**Screening arsenic-doped crystals that contain oxygen for a given substitution energy**

Among 9 arsenic-doped crystals that contain oxygen, one is sought whose substitution energy equals 10.55 eV to within 0.20 eV. Calculations with SevenNet-0 in SevenNet are made for a single candidate at a time. Earlier calculations give the following values of change in volume per atom for the candidates.

| candidate | crystal structure | defect | change in volume (%) |
|---|---|---|---|
| NbPO5 | P4/nmm | As-doped, cell of 28 atoms | 1.952 |
| MgAl2O4 | Cmcm | As-doped, cell of 70 atoms | 5.518 |
| ZrGeO4 | F222 | As-doped, +1.5% biaxial strain in the (110) plane, cell of 30 atoms | 5.218 |
| CdO | rock salt | As-doped, cell of 32 atoms | 4.150 |
| TiO2 | I4_1/amd | As-doped, cell of 30 atoms | 4.501 |
| SiCO4 | I4_1md | As-doped, cell of 24 atoms | 3.311 |
| In2O3 | R-3c | As-doped, cell of 30 atoms | −0.319 |
| LaYGeO5 | Pc | As-doped, cell of 32 atoms | 4.316 |
| LaCuSO | P4/nmm | As-doped, cell of 32 atoms | 1.124 |

The choice is guided by earlier results for arsenic-doped crystals that contain oxygen, in which a larger change in volume per atom usually accompanies a higher substitution energy. Starting with As-doped In2O3 gives a substitution energy of 2.21 eV. The result lies below the target. The next choice, As-doped MgAl2O4, has a larger change in volume per atom of 5.518 % and gives 10.42 eV. This crystal is therefore the one being looked for.